One candidate at a time, HSEsol calculations in VASP give the band gap of 12 crystals that contain aluminium, until one reaches 2.9 eV within 0.2 eV. The geometries come from an earlier relaxation with PBEsol.

For every candidate, the mean atomic mass is known in advance:

```
candidate      structure  mean atomic mass (u)
Sc2AlN3            P-3m1                  26.5
ZrAl2PbO6         P4/mmm                  44.8
Al2BiAs              R3m                  84.5
GaAlN2            P4/mmm                  31.2
ScAl2GaO6             Cm                  26.5
Al5BN6              P3m1                  19.1
Sc2AlInO6             R3                  32.8
ScAl4Ga2InO12         P1                  30.0
ScAlBi2O6         P4/mmm                  58.6
Y2ScAlO6           P-6m2                  34.6
GaAlAs2              R3m                  61.6
LiAl4Cu3O8            C2                  27.1
```

Earlier results for crystals that contain aluminium show that those with a higher mean atomic mass mostly have a smaller band gap. This guides the choice among the candidates.

The calculation for ScAl2GaO6, the first candidate, gives 5.5 eV. Too high. The next candidate should have a higher mean atomic mass, so we take ScAlBi2O6 (58.6 u). Its result is 1.9 eV. A straight line through the last two results puts the target at a mean atomic mass of about 49.7 u. Of the remaining candidates, ZrAl2PbO6 comes nearest, with 44.8 u, and it gives 2.9 eV. With a value this close to the target of 2.9 eV, this crystal is the answer, found after three runs.